One candidate at a time, PBE calculations in FLEUR MaX-R8.1 give the band gap of 9 crystals of space group Pm, until one reaches 1.008 eV within 0.020 eV. All structures had been relaxed with PBE+D3(BJ) before these calculations.

Each candidate's mean atomic mass is already available, as listed below.

```
candidate   mean atomic mass (u)
Zr2TeSeS2                   75.5
ZrSnSe2S2                   72.0
Mo4Se3S5                    65.1
ZrHfS6                      57.8
Mo4TeSe2S5                  69.1
ZrHfTeSeS2                  90.1
Mo4Te2SeS5                  73.2
GaInSe2                     85.6
ZrHfSe2S2                   82.0
```

In crystals of space group Pm, earlier results link a higher mean atomic mass mostly to a smaller band gap. This trend guides which candidate comes next.

First, ZrHfSe2S2 is calculated: 0.393 eV. To raise the result, Mo4Se3S5 is chosen for its lower mean atomic mass of 65.1 u. It gives 0.624 eV. Too low, so we move to a lower mean atomic mass: ZrHfS6, with 57.8 u, gives 1.002 eV. This lies within tolerance, so this crystal is the one sought.